Selecting from films that contain niobium by surface energy

We searched 13 films that contain niobium for one with a surface energy of 2.7 J/m², within 0.1 J/m². Each candidate was calculated in turn with LDA in the unnamed plane-wave code. The table below lists the mean nearest-neighbour distance of each candidate from earlier calculations.

```
candidate        crystal structure    film  mean nearest-neighbour distance (Å)
NbN(11-20)                 WC type  11.7 Å                               2.1475
NaNbO3(11-20)                  R3c  10.8 Å                               1.9501
TiNbO4(010)                   Cmmm  13.4 Å                               1.9245
LiNbO2(11-20)             P6_3/mmc   7.2 Å                               1.9602
Nb2CN(10-10)                  R-3m   4.5 Å                               2.0179
Ta2Nb4C3(110)                 C2/m   8.9 Å                               2.1071
TaNbN2(100)                   Imm2   4.4 Å                               2.0804
Nb2MoN3(100)                  Cmcm   8.8 Å                               2.0993
TiTaNbC3(11-20)               P3m1   6.2 Å                               2.0711
NbSiC2(10-10)               P6_3mc  13.7 Å                               1.9107
NbWCN(010)                      Cm   5.8 Å                               2.0666
TaNbC2(11-20)                P-6m2  11.0 Å                               2.0749
NbMnGe(10-10)                P-62m   5.5 Å                               2.4842
```

Earlier results for films that contain niobium show that those with a larger mean nearest-neighbour distance mostly have a higher surface energy. We used this to guide the choice. The first calculation, for NaNbO3(11-20), gives 1.2 J/m². The result falls short of the target. NbN(11-20), with its larger mean nearest-neighbour distance of 2.1475 Å, gives 3.4 J/m². A straight line through the last two results points to a mean nearest-neighbour distance near 2.0847 Å. The nearest candidate left is TaNbN2(100) (2.0804 Å), and it gives 3.5 J/m². The result for TaNbN2(100) moved away from the target, against the rule of thumb. The mean nearest-neighbour distance is not all that counts. To lower the result, we chose LiNbO2(11-20), whose mean nearest-neighbour distance is smaller (1.9602 Å). This gives 2.7 J/m². The result lies within the tolerance. This crystal is the one sought for a target of 2.7 J/m², found after four runs.